### Search over share of O replaced by S for a set mean nearest-neighbour distance of AlCuO2 (R-3m)

The question is which share of O replaced by S brings the mean nearest-neighbour distance of AlCuO2 (R-3m) to 2.142 Å, within 0.020 Å. Calculations with PBEsol in VASP 6.6.1 answer it. The available settings are 0, 25, 50, 75 and 100 %. No others can be run.

The search starts at 0 %. The result is 1.869 Å. The first setting lay at the edge of the range. The resulting value was too low. The search could only continue in one direction. It continued with 50 %. The value there is 2.026 Å. The direction was right, the step too short. So the search continues to 75 %. The result is 2.087 Å. A straight line through the last two runs reaches the target near 98 %. The nearest available setting is 100 %. It gives 2.191 Å. The search ends without a match. The target of 2.142 Å lies between the results for 75 % and 100 %. Both results fall outside the tolerance. 100 % comes closest, with 2.191 Å. Linear interpolation puts the target at about 88 %.